At which pressure does the change in volume per atom of NiRuSi4 (R-3m) reach -3.078 %, within 0.200 %? Calculations with PET-OMat-S in UPET 0.3.1 answer this. We can compute the crystal only at 1.5, 3, 4.5 and 6 GPa.

The search opens at 3 GPa with a result of -1.937 %. That is too high, and one run does not show which way to go, so we try 4.5 GPa. It gives -2.779 %.

The direction is right, the distance not yet. At 6 GPa, the value is -3.563 %. Neither 4.5 GPa nor 6 GPa hits the target within the tolerance, although these neighbouring settings bracket -3.078 %. The closest result belongs to 4.5 GPa, at -2.779 %. Drawing a straight line between the two gives an estimate of about 5.1 GPa for where the target lies.